# Matching a wanted minimum optical phonon frequency within a set of crystals of space group P3m1 that contain silicon

We now ask which of 13 crystals of space group P3m1 that contain silicon has a minimum optical phonon frequency of 79 cm⁻¹, within 3 cm⁻¹. The minimum optical phonon frequency is calculated with PET-OMat-S in UPET 0.3.1, one candidate at a time.

From earlier calculations, the bulk modulus of each candidate is already known. The values are listed below.

| candidate | bulk modulus (GPa) |
|---|---|
| Si4GeSn2C5 | 138 |
| Si2Ge3Pb | 52 |
| TaSi2SnC2 | 159 |
| Mg4SiSn3P8 | 51 |
| Ti3Pt3SiGe2 | 159 |
| MoSiN2 | 238 |
| V2CoNi2Si4 | 156 |
| Si4GeC | 93 |
| NiPd2IrSi2 | 150 |
| NiPtSi | 165 |
| Si7SnC8 | 190 |
| SiGe3Sn2 | 51 |
| Ti2CrSiC4 | 169 |

The choice is guided by what earlier results show for crystals of space group P3m1 that contain silicon. Within this group, a higher bulk modulus mostly comes with a higher minimum optical phonon frequency. We start the search with SiGe3Sn2 and obtain 39 cm⁻¹. Since the value is too low, the next candidate should have a higher bulk modulus. We take Si4GeSn2C5, with 138 GPa, which gives 57 cm⁻¹. That lies below the target, so we look for a higher bulk modulus. The choice is Ti2CrSiC4, whose bulk modulus is 169 GPa, and the result is 108 cm⁻¹. A linear estimate gives a bulk modulus of about 151 GPa. Among the remaining candidates, NiPd2IrSi2 comes closest at 150 GPa. It gives 100 cm⁻¹. At this point the search has found no crystal that fits. The wanted bulk modulus should lie between 138 GPa and 150 GPa, as the results and the guiding rule indicate, and no candidate left to try lies in that range. Across four runs, the closest value was 100 cm⁻¹, for NiPd2IrSi2.